We look for the share of Ga replaced by Al that gives Ga4Bi2SbP (I-42m) a band gap of 1.017 eV, within 0.060 eV. Each run is an HSE06 calculation in VASP. Structure relaxation was a separate step. It used another method, PBEsol. Only the settings 0, 25, 50, 75 and 100 % can be used for the runs.

We start at 0 %. The result is 0.000 eV. The first run used the setting at one end of the range, and its value is too low. Only settings on one side are left. The next run uses 50 %. It gives 0.702 eV.

From the last two runs, a straight line points to about 72 %. We use 75 %, the nearest available setting. The result is 0.985 eV. At 75 % we get 0.985 eV. This meets the target of 1.017 eV. It took three runs.